I need the biaxial strain in the (0001) plane at which La2O3 (P-3m1) has a volume per atom of 15.85 Å³, with a tolerance of 0.01 Å³. To find it I ran PBEsol calculations in VASP 6.6.1 at several settings. I can run the calculation at -2.4, -1.6, -0.8 and 0 % and at no other setting.

My first setting was 0 %, which gives 15.94 Å³. It is known that stretching a crystal usually gives it more volume. The value I have is too high, so I stepped to -1.6 % on the appropriate side and obtained 15.75 Å³. The straight line through the last two results meets the target at about -0.76 %. At -0.8 %, the closest setting, the result is 15.85 Å³. The run at -0.8 % gives 15.85 Å³ and meets the target. In total I needed three runs.